We search 11 tellurium vacancies for one with a defect formation energy of 3.5 eV, within 0.1 eV. Each candidate is calculated separately with r2SCAN+D3(BJ) in VASP 6.6.1.

Earlier calculations provide the following values of maximum shift of a host atom for the candidates.

| candidate | crystal structure | defect | max. shift of a host atom (Å) |
|---|---|---|---|
| Sb2Te3 | R-3m | Te vacancy (6-fold site), cell of 34 atoms | 0.2 |
| Ga8Te2Se3S3 | P1 | Te vacancy (site 2 of 2), cell of 31 atoms | 0.4 |
| NbW3Te8 | Pm | Te vacancy (site 3 of 8), cell of 23 atoms | 0.2 |
| Sb2Te2Se | Cm | Te vacancy (site 1 of 4), cell of 29 atoms | 0.6 |
| Mo2TeSeS2 | P3m1 | Te vacancy, cell of 23 atoms | 0.1 |
| BiSb5Te9 | P3m1 | Te vacancy (site 1 of 9), cell of 44 atoms | 0.2 |
| HfSiTe | P4/nmm | Te vacancy, cell of 23 atoms | 0.0 |
| W2TeSe2S | P3m1 | Te vacancy, cell of 23 atoms | 0.2 |
| W2TeSeS2 | P3m1 | Te vacancy, cell of 23 atoms | 0.1 |
| Sb6Te8Se | Cm | Te vacancy (site 4 of 5), cell of 29 atoms | 0.3 |
| BiSb3Te3Se3 | R3m | Te vacancy (site 3 of 3), cell of 29 atoms | 0.4 |

In tellurium vacancies, a lower defect formation energy mostly goes with a larger maximum shift of a host atom, according to earlier results. This guides the search. First candidate: the Te vacancy in W2TeSe2S, with 1.9 eV. Too low. Next is the Te vacancy in HfSiTe, whose maximum shift of a host atom is smaller, at 0.0 Å. The result is 3.4 eV. This crystal is the one we were looking for.